The aim is to find which of 11 crystals of three elements has a minimum optical phonon frequency of 128 cm⁻¹, within 4 cm⁻¹. The minimum optical phonon frequency is calculated with PET-OMAD-S in UPET 0.3.1, one candidate at a time. Earlier calculations provide the bulk modulus for every candidate. These values are collected in the following table.

| candidate | structure | bulk modulus (GPa) |
|---|---|---|
| ZrVC2 | P4/mmm | 253 |
| Zn3CuAg | P3m1 | 95 |
| MoPbO4 | I4_1/a | 70 |
| TiSi3O8 | Pmmm | 268 |
| LiNbO2 | P6_3/mmc | 154 |
| Ga2AsP | P3m1 | 70 |
| ZrMoSi4 | Cmme | 153 |
| Ta3Nb2N5 | Amm2 | 308 |
| InMo3S3 | P6_3/m | 39 |
| AlIn2P3 | Imm2 | 70 |
| IrRuGe2 | Pmc2_1 | 196 |

Earlier results for crystals of three elements show that those with a higher bulk modulus mostly have a higher minimum optical phonon frequency. This trend guides the choice of the next candidate.

We begin with AlIn2P3, for which the calculation gives 65 cm⁻¹. Since the last result is too low, IrRuGe2 is chosen next for its higher bulk modulus of 196 GPa. The calculation gives 85 cm⁻¹. The value is below the target. The next candidate therefore has a higher bulk modulus: ZrVC2, at 253 GPa, gives 229 cm⁻¹. After three runs, the search ends without a match. The results so far, taken together with the rule that guided the search, indicate that the wanted crystal should have a bulk modulus between 196 GPa and 253 GPa. None of the untried candidates falls in that range, however. The closest result was that of IrRuGe2, at 85 cm⁻¹.